This entry determines, by calculations with PBE+D3(BJ) in VASP, the strain along [010] under uniaxial stress that brings the density of SrHgPBr (Pmm2) to 5.66 g/cm³ within 0.01 g/cm³. The settings open to calculation are restricted to -2, -1, 0, +1 and +2 %.

A first run at −1 % gives 5.72 g/cm³.

The last value was too high, and stretching a crystal usually lowers its density. Accordingly, 0 % is tried next and yields 5.66 g/cm³.

This falls within the tolerance of the target, so the search ends.